Matching a target density among crystals of space group P4/mmm

Here we search 10 crystals of space group P4/mmm for a density of 5.5 g/cm³, to within 0.5 g/cm³. Each candidate is calculated in turn with PBE+D3(BJ), using the unnamed code. Already known for all candidates is the mean atomic mass, listed below.

| candidate | mean atomic mass (u) |
|---|---|
| CuAu | 130 |
| InAs4 | 83 |
| Al2Cu | 39 |
| Y2N | 64 |
| NaBi | 116 |
| RbSr2Si4 | 53 |
| KGe2 | 61 |
| TaRu | 141 |
| CS2 | 25 |
| Sr2Si4Bi | 71 |

For crystals of space group P4/mmm, earlier data suggest the mean atomic mass and the density mostly rise together: a higher mean atomic mass usually means a higher density. This steers the search. The first candidate is KGe2, with a density of 2.8 g/cm³. Too low, so the next pick has a higher mean atomic mass. That is InAs4, at 83 u, and it comes out at 5.7 g/cm³. This is the crystal we were looking for, found after two runs.